**Crystals of space group Cm: search by Young's modulus**

We search 12 crystals of space group Cm for a Young's modulus of 57.81 GPa within 3.00 GPa, running MACE-MPA-0+D3(BJ) in MACE for one candidate after another. Known values of mean nearest-neighbour distance from earlier calculations are collected here for all candidates.

| candidate | mean nearest-neighbour distance (Å) |
|---|---|
| GaIn3Se4 | 2.594 |
| Ga3InS4 | 2.371 |
| Y2Bi2Te3Se3 | 2.932 |
| ZnBe3TeSe2S | 2.234 |
| ScAlGaInO6 | 1.915 |
| Mo4Te2SeS5 | 2.471 |
| HfIn2GeO7 | 1.898 |
| Hg7Te5SeS | 2.731 |
| HfSnSe2S2 | 2.598 |
| In6SbAs2P3 | 2.591 |
| Bi3Sb3Te6SeS2 | 2.979 |
| Al2BSbAs2 | 2.256 |

The choice of candidate follows a trend seen in earlier results for crystals of space group Cm: a larger mean nearest-neighbour distance mostly comes with a lower Young's modulus.

We start with HfIn2GeO7. Its Young's modulus comes out as 102.73 GPa.

Since the value is too high, we choose Mo4Te2SeS5, whose mean nearest-neighbour distance is larger at 2.471 Å. The result is 75.46 GPa.

The last two results, on a straight line, reach the target at a mean nearest-neighbour distance of about 2.842 Å. We take Y2Bi2Te3Se3 (2.932 Å), the nearest remaining, and get 47.89 GPa.

A straight line through the last two results puts the target at a mean nearest-neighbour distance of about 2.766 Å. Of the remaining candidates, Hg7Te5SeS comes nearest (2.731 Å) and gives 31.83 GPa.

This runs against the rule of thumb. The result for Hg7Te5SeS lies further from the target, so the mean nearest-neighbour distance does not tell the whole story. Since the value is too low, we choose In6SbAs2P3, whose mean nearest-neighbour distance is smaller at 2.591 Å. The result is 61.08 GPa.

A straight line through the two latest results suggests a mean nearest-neighbour distance of about 2.607 Å. The next run is for HfSnSe2S2, at 2.598 Å, and gives 56.50 GPa.

This is the crystal the search was looking for.